Goal: find the biaxial strain in the (110) plane at which the density of ZrSiO4 (I4_1/amd) equals 4.581 g/cm³ to within 0.009 g/cm³. Method: rigid-ion Morse calculations in LAMMPS. Only the following settings can be used in a run: 0, +1.5, +3 and +4.5 %.

The first setting tried is +4.5 %, which gives 4.462 g/cm³. At this point the result is too low. It is known that stretching a crystal usually lowers its density. Applying this, the next setting is +1.5 %, and the run gives 4.582 g/cm³. This is within the tolerance, so the search ends.